## Picking out one of the crystals of space group P4/mmm that contain tellurium by its maximum zone-centre phonon frequency without LO shift

We're looking among 9 crystals of space group P4/mmm that contain tellurium for one with a maximum zone-centre phonon frequency without LO shift of 101.5 cm⁻¹, give or take 3.0 cm⁻¹. Each candidate is calculated with r2SCAN in VASP, one after the other. Each candidate's mean nearest-neighbour distance is already known from earlier calculations, and the table shows them.

```json
[
  {"candidate": "Ge2TeSe", "mean nearest-neighbour distance (Å)": 2.904},
  {"candidate": "InSnTe2", "mean nearest-neighbour distance (Å)": 3.142},
  {"candidate": "GaSnTe2", "mean nearest-neighbour distance (Å)": 3.069},
  {"candidate": "Pb2TeS", "mean nearest-neighbour distance (Å)": 3.144},
  {"candidate": "AlSnTe2", "mean nearest-neighbour distance (Å)": 3.051},
  {"candidate": "MgCdTe2", "mean nearest-neighbour distance (Å)": 3.013},
  {"candidate": "CdSnTe2", "mean nearest-neighbour distance (Å)": 3.106},
  {"candidate": "TeSe3", "mean nearest-neighbour distance (Å)": 2.890},
  {"candidate": "Ga2TeS", "mean nearest-neighbour distance (Å)": 2.789}
]
```

Earlier results for crystals of space group P4/mmm that contain tellurium show that those with a larger mean nearest-neighbour distance mostly have a lower maximum zone-centre phonon frequency without LO shift. That gives us a way to choose the next candidate. So we try MgCdTe2 first, and the maximum zone-centre phonon frequency without LO shift is 139.9 cm⁻¹. Too high. We go to a larger mean nearest-neighbour distance and take InSnTe2, whose mean nearest-neighbour distance is 3.142 Å. That gives 97.0 cm⁻¹. We're under the target, so the next candidate should have a smaller mean nearest-neighbour distance. CdSnTe2 has 3.106 Å, and it comes out at 99.4 cm⁻¹. This is close enough to the target of 101.5 cm⁻¹, so the search can stop with this crystal.